The question considered here is which biaxial strain in the (0001) plane gives MoSe2 (P6_3/mmc) a mean nearest-neighbour distance of 2.519 Å, to within 0.002 Å. It is answered with PBE+D3(BJ) calculations carried out in GPAW. The set of settings at which calculations were possible is limited to -2.4, -1.2, 0, +1.2 and +2.4 %.

Calculated at 0 %, the value is 2.526 Å. The value obtained so far is too high. Since stretching a crystal usually moves its atoms apart, the next run uses -2.4 %, which gives 2.511 Å. Drawing a straight line through the two most recent results suggests about -1.1 %. The run is therefore made at -1.2 %, the nearest available setting, and yields 2.518 Å. Since this agrees with the target of 2.519 Å to within the tolerance, the search concludes after three runs.

The runs described above are collected in the following table, in the order in which they were carried out.

```
strain (%)	mean nearest-neighbour distance (Å)
0	2.526
-2.4	2.511
-1.2	2.518
```